For ZnCO3 (R-3c), the biaxial strain in the (0001) plane is varied until the volume per atom comes within 0.01 Å³ of 9.44 Å³. All runs use PBEsol in VASP. Runs are available only at 0, +0.5, +1 and +1.5 %.

Starting at 0 % gives a value of 9.35 Å³. A value that is too low calls for a change of setting. It is known that stretching a crystal usually gives it more volume. This points to +0.5 %. With +0.5 %, the value is 9.39 Å³. By a straight line through the last two results, the target lies at about +1.12 %. +1 % is the nearest setting that can be used. It gives 9.44 Å³. This lies close enough to the target of 9.44 Å³. The search stops after three runs.